The task is to find, among 8 crystals that contain silicon, a crystal whose effective electron mass is 0.16 mₑ, with a tolerance of 0.04 mₑ. Each candidate is calculated in turn using r2SCAN in VASP 6.6.1.

Each candidate's band gap, known from earlier work of this kind, is given in the table that follows.

```
candidate        structure  band gap (eV)
Mg2Si         antifluorite           0.44
MnCu2SiS4           Pmn2_1           1.24
TiSiO4                  C2           4.11
Cs2SiCl5F             I4mm           4.32
SiGe              wurtzite           0.67
Si3Sn2O10             Imm2           3.93
Zn4SiGeSn2N8            P1           1.66
HfZn2SiO6           P2_1/c           4.04
```

The choice is guided by earlier results for crystals that contain silicon, in which those with a larger band gap mostly have a larger effective electron mass as well.

We start with Cs2SiCl5F. Its effective electron mass is 0.68 mₑ.

Since the value exceeds the target, the next candidate should have a smaller band gap. This is Si3Sn2O10, at 3.93 eV, which yields 0.84 mₑ.

The result for Si3Sn2O10 moved away from the target, against the rule of thumb, so band gap is not all that counts. The search goes on. As the result lies above the target, the next choice is Zn4SiGeSn2N8, with a smaller band gap of 1.66 eV. It gives 0.18 mₑ.

This crystal meets the requirement, and the search is complete.